The task is to find the share of Ge replaced by Sn at which SiGe3O8 (Pmmm) has a band gap of 0.79 eV, to within 0.05 eV. The calculations use PBE in VASP. The runs were limited to 0, 33.3, 66.7 and 100 %, and any answer has to be chosen from among these settings.

Run one is made at 33.3 %. It gives 1.23 eV. That lies too high. To learn which way the value moves, a second run is made at 66.7 %. It gives 1.11 eV.

The direction was right but the step too short. A run further on, at 100 %, gives 0.80 eV. This is within the tolerance, so the search ends here.

For reference, the runs described in this section are listed below in the order they were performed.

```
share replaced (%)  band gap (eV)
33.3                         1.23
66.7                         1.11
100                          0.80
```